### Searching crystals that contain tin for a target band gap

Target: a band gap of 0.718 eV ± 0.050 eV, among 11 crystals that contain tin. Each band gap is calculated individually with TPSS in VASP 6.6.1. All calculations start from structures relaxed with r2SCAN+D3(BJ).

For all candidates, the mean atomic mass is known in advance:

```
candidate  structure  mean atomic mass (u)
HfSnSe3S        P3m1                  94.4
Sn4Se7S           Pm                  88.3
Sn2Se3S           Cm                  84.4
HfSn3S8         C2/m                  65.9
PtSnS4          P3m1                  73.7
PtSnTe4         P3m1                 137.4
Sn2SeS3          P-1                  68.8
MgSn5O6           Pm                  59.5
Sn2SeS3           Pm                  68.8
Sn2Se3S           Pc                  84.4
SnBiBr          P3m1                 135.9
```

For crystals that contain tin, earlier results link a higher mean atomic mass to a smaller band gap in most cases. This trend guides which candidate is tried next.

Starting with Sn2Se3S (Cm), we obtain a band gap of 0.842 eV. The result is above the target. We move to a higher mean atomic mass and try HfSnSe3S (94.4 u), which gives 0.368 eV. From a linear estimate, the target lies at a mean atomic mass of about 87.0 u. Among the candidates left, Sn4Se7S is closest with 88.3 u, giving 0.760 eV. This is within tolerance: Sn4Se7S gives 0.760 eV for a target of 0.718 eV, after three runs.